# Setting the band gap of Si3GeO8 (P2/m) with the strain along [100] under uniaxial stress: a worked example

The target is a band gap of 3.884 eV for Si3GeO8 (P2/m). A deviation of up to 0.010 eV is acceptable. We change the strain along [100] under uniaxial stress and calculate with rev-vdW-DF2 in VASP 6.6.1. Only the following settings can be chosen for a run: -3.6, -2.4, -1.2 and 0 %.

Let us start with -1.2 %. The result is 3.801 eV.

This value is too low. One run does not tell us which way to go. So we make a second run at -2.4 %, which gives 3.883 eV.

The result is close enough to the target of 3.884 eV. We can stop the search now.